Search for Ba2RuPbO6 (P4/mmm): at what biaxial strain in the (001) plane is the density equal to 7.613 g/cm³, within 0.030 g/cm³? Each run is a PBEsol calculation in GPAW. Runs are available only at -2.4, -1.2, 0, +1.2 and +2.4 %.

First run: 0 %, giving 7.761 g/cm³. The value so far is too high. Since stretching a crystal usually lowers its density, the next setting is +2.4 %. It gives 7.500 g/cm³. A straight line through the two latest runs meets the target at about +1.4 %. At +1.2 %, the nearest setting, the run gives 7.629 g/cm³. This is within the tolerance. The search ends.